At which strain along [1-100] under uniaxial stress does the uniaxial stress of Ba4Ta2O9 (P6_3/m) reach 0.95 GPa, within 0.20 GPa? PBEsol calculations in CP2K 2026.2 answer this. You can run the calculation at -2.4, -1.2, +1.2 and +2.4 %, but at no other setting.

The first run, at +2.4 %, gives 2.17 GPa.

The current result is too high. Because more stretching needs more tensile stress, the step goes to +1.2 %. It gives 1.04 GPa. That meets the target 0.95 GPa within the tolerance. Search complete after two runs.